At which strain along [1-100] under uniaxial stress does the volume per atom of HfAl (WC type) come to 19.77 Å³, within 0.01 Å³? This is determined by calculations with PBE in VASP. The search is confined to -2, -1, 0, +1 and +2 %, since runs are possible at these settings only.

The first run, at −2 %, gives 19.55 Å³. The result so far is too low, and stretching a crystal usually gives it more volume. On that basis the search continues with 0 %, which returns 19.64 Å³. The last two runs, joined by a straight line, point to roughly +2.9 %. Run at +2 %: 19.77 Å³. The search ends here, since the result is close enough to the target. Total: three runs.